Here the task is to find the share of Ru replaced by Mo that brings the density of IrRu3O8 (P2/m) to 7.93 g/cm³, with a tolerance of 0.04 g/cm³. The runs are done with r2SCAN in VASP. Keep in mind that the only settings I am able to compute are 0, 33.3, 66.7 and 100 %.

The first run, at 0 %, gives 8.21 g/cm³. My first run used a setting at one end of the range, and the value came out too high. That leaves settings on one side only, so I try 33.3 % next, which gives 7.96 g/cm³. This is near enough to 7.93 g/cm³, and the search is finished.